Problem: which of 12 crystals of space group R3m has a minimum direct gap of 2.955 eV within 0.100 eV? The minimum direct gap is calculated one candidate at a time with LAK in VASP 6.6.1. Values of mean nearest-neighbour distance for the candidates, from earlier calculations:

```json
[
  {"candidate": "HfZnP2", "mean nearest-neighbour distance (Å)": 2.4563},
  {"candidate": "MgSiN2", "mean nearest-neighbour distance (Å)": 1.7808},
  {"candidate": "InAlSb2", "mean nearest-neighbour distance (Å)": 2.7575},
  {"candidate": "ZnInAsSe", "mean nearest-neighbour distance (Å)": 2.5347},
  {"candidate": "Al2AsP", "mean nearest-neighbour distance (Å)": 2.4071},
  {"candidate": "YAlN2", "mean nearest-neighbour distance (Å)": 1.9982},
  {"candidate": "Al3Ga2As2P3", "mean nearest-neighbour distance (Å)": 2.4113},
  {"candidate": "AlIn4Sb5", "mean nearest-neighbour distance (Å)": 2.8375},
  {"candidate": "Ga2O3", "mean nearest-neighbour distance (Å)": 1.9619},
  {"candidate": "AlInCdO4", "mean nearest-neighbour distance (Å)": 2.0095},
  {"candidate": "KLaTeS", "mean nearest-neighbour distance (Å)": 3.1408},
  {"candidate": "SrZrO3", "mean nearest-neighbour distance (Å)": 2.1937}
]
```

The choice is guided by earlier results for crystals of space group R3m, in which a larger mean nearest-neighbour distance was mostly accompanied by a smaller minimum direct gap. HfZnP2 is calculated first. Its minimum direct gap is 1.980 eV. Too low. Next: SrZrO3, with a smaller mean nearest-neighbour distance (2.1937 Å). Result: 4.505 eV. A linear estimate gives about 2.3549 Å for the mean nearest-neighbour distance required. Among the candidates not yet calculated, Al2AsP is closest at 2.4071 Å. Its result is 2.991 eV. With 2.991 eV, Al2AsP meets the target of 2.955 eV after three runs.